At what strain along a shortest lattice vector under uniaxial stress does the minimum direct gap of Ga4In2Se3S3 (single layer) reach 2.83 eV, within 0.03 eV? We answer this with HSE06@PBE calculations in GPAW 26.7.0. The crystal structures were relaxed beforehand with a different method, PBEsol. The calculations can be done at 0, +1.5, +3 and +6 %. No other settings are available.

The first run, at 0 %, gives 2.98 eV.

Since the first setting was at the end of the list and gave a value that is too high, the remaining settings all lie on one side. We take +3 %. The result is 2.69 eV.

A straight line through the last two points meets the target at roughly +1.6 %. So we try +1.5 % next. The result is 2.83 eV.

That falls within the tolerance. We are done after three runs.